Which of 11 crystals that contain tin has an effective electron mass of 0.798 mₑ, within 0.010 mₑ? We answer this by calculating the effective electron mass with PBE in GPAW, one candidate after the other. All structures were first relaxed with PBEsol and then used as they were. Earlier calculations give the minimum direct gap of each candidate, listed in the table below.

```
candidate           minimum direct gap (eV)
Ge2SnTe2Se (P3m1)                      0.38
ZrSnPb2O6 (Fm-3m)                      2.55
Si3SnC4 (Amm2)                         1.33
Ge2SnO6 (C2)                           2.79
SiSnC2 (P3m1)                          1.98
Mg3CdSiSnO8 (R3m)                      1.96
Ca2HfSnO6 (P4/mmm)                     3.33
SiGeSn2N4 (Pmc2_1)                     1.30
Ge2SnN4 (R3m)                          1.03
Li2SnF6 (P-31m)                        5.33
Sr2ZrSnO6 (P4/m)                       3.91
```

Among crystals that contain tin, a larger minimum direct gap has mostly gone with a larger effective electron mass in earlier results, and the search uses this to choose the next candidate. We start with Ge2SnN4, which gives 0.146 mₑ. Too low, so we choose a larger minimum direct gap. The next candidate is Li2SnF6 (5.33 eV), which gives 0.797 mₑ. This is the crystal the search was looking for.